Which biaxial strain in the (001) plane gives SrCaTi2O6 (Cmcm) a mean nearest-neighbour distance of 2.0986 Å, within 0.0010 Å, is the question here, and calculations with PBE in VASP settle it. We restrict the runs to -1, 0, +1 and +2 %, and no intermediate settings are computed.

At 0 %, the first calculation yields 2.0815 Å. The current result is too low, and stretching a crystal usually moves its atoms apart. The next run therefore uses +1 % and yields 2.0912 Å. The two most recent runs define a straight line that meets the target at about +1.8 %. The run at +2 %, the nearest available setting, gives 2.0983 Å. With this result inside the tolerance, the search concludes.